### Selecting a crystal by mean nearest-neighbour distance from a set of crystals of space group R-3m

Using PBE calculations in SIESTA, one crystal at a time, we look among 11 crystals of space group R-3m for a mean nearest-neighbour distance of 2.583 Å, within 0.030 Å. Each candidate is listed below together with its mean atomic mass, which is known beforehand.

```
candidate  mean atomic mass (u)
Lu2Zn17                      77
Ti4C3N                       30
RbCd4As3                     95
BaSrF4                       50
Ca2MgP2O8                    23
InTlS2                       96
CoNi4Si10                    38
Sr2BN2Cl                     42
CsLaS2                       84
Hf3WC4                       96
K4CdP2                       47
```

To guide the choice, we use what earlier results for crystals of space group R-3m show, namely that a higher mean atomic mass usually comes with a larger mean nearest-neighbour distance. For RbCd4As3, our first candidate, the result is 2.829 Å. Since the result is too high, we choose Lu2Zn17, whose mean atomic mass of 77 u is lower. The calculation gives 2.582 Å. With this result the search ends, since the crystal matches the target of 2.583 Å.